Suppose we need a crystal with a band gap on the k-point mesh of 0.48 eV, within 0.10 eV, from a set of 9 crystals that contain sodium. Calculations with PBE+U in VASP 6.6.1 are done for one candidate after another. A gap below 0.1 eV counts as zero.

The following table gives the formation energy of the candidates, as found in earlier calculations.

```
candidate,structure,formation energy (eV/atom)
CsNa2Mn2F7,I4/mmm,-2.935
NaAlFeF6,Imma,-3.220
Na2Fe2F7,Imm2,-2.798
NaMgVO4,Cmcm,-2.592
NaMnAg2F6,P2_1/c,-2.221
Na2CoRe2O8,P-1,-1.913
Na6CrNi5O12,P-1,-1.504
Na2FeS2O6,C2/m,-1.859
NaVAsO4,R-3,-2.032
```

For crystals that contain sodium, a higher formation energy mostly goes with a smaller band gap on the k-point mesh, as earlier results show. We use this to choose among the candidates.

A first calculation for Na2CoRe2O8 yields a band gap on the k-point mesh of 0.18 eV. Being below the target, this points to a lower formation energy, so we try NaMnAg2F6 at -2.221 eV/atom. It yields 1.32 eV. Following a straight line through the previous two results leads to a formation energy of about -1.994 eV/atom, so the next candidate is NaVAsO4, at -2.032 eV/atom. It gives 1.16 eV. Here the search comes to an end without success. According to the guiding rule and the values computed so far, the wanted crystal should have a formation energy from -2.032 eV/atom to -1.913 eV/atom, but no untried candidate lies in that range. The nearest result was that of Na2CoRe2O8, 0.18 eV.